Adjusting pressure to set the change in volume per atom of WSi2 (I4/mmm)

The aim was a change in volume per atom of -3.3 % for WSi2 (I4/mmm), with a tolerance of 0.1 %, reached by varying the pressure. All runs were done in Quantum ESPRESSO 7.5 at the PBE level. Runs were available for 2, 4, 6 and 8 GPa, and only for these.

The run at 2 GPa came first and yielded -0.9 %. The first run used a setting at one end of the range and gave a value that was too high. The search therefore moved to the only side left and tried 4 GPa, which gave -1.7 %.

A straight line through the last two runs reached the target at about 8.0 GPa. The nearest available setting was 8 GPa, which gave -3.3 %. The search ended here, since the result was within the tolerance.